To find the biaxial strain in the (001) plane at which SiO2 (rutile) attains a band gap of 4.637 eV, within 0.050 eV, we performed a series of LDA (VWN) calculations with FLEUR MaX-R8.1. Structural relaxation had been carried out separately with PBE before the properties were computed. Since runs are possible only at -3, -1.5, 0, +1.5 and +3 %, the answer is restricted to these values.

Starting at 0 %, we obtain 5.014 eV. As this exceeds the target and the direction of the dependence was not yet known, we made a second run at -1.5 % and obtained 5.259 eV. The straight line defined by the last two results crosses the target at approximately +2.3 %, so the next run was made at +3 %, the nearest available setting. It yields 4.620 eV. The result is thus within the tolerance, and the search concluded after three runs in total.

For completeness, every run discussed in this section is collected in the following table, arranged in the order in which it was carried out.

```
strain (%)  band gap (eV)
0                   5.014
-1.5                5.259
3                   4.620
```